**Setting the band gap of TiAsCl (P3m1) by varying the biaxial strain in the (0001) plane**

The biaxial strain in the (0001) plane at which the band gap of TiAsCl (P3m1) reaches 0.37 eV, within 0.01 eV, is sought by calculations with PBE+D3(BJ) in VASP. Calculations are available for -1, -0.5, 0, +0.5 and +1 % only.

At 0 %, the first run yields 0.50 eV.

The value is too high. Since one run does not show which way to go, a second run is made at +1 %, giving 0.62 eV.

Linear estimation from the last two results gives about -1.08 %. At -1 %, the nearest setting available, 0.37 eV is obtained.

This result lies within the tolerance, so no further runs are made.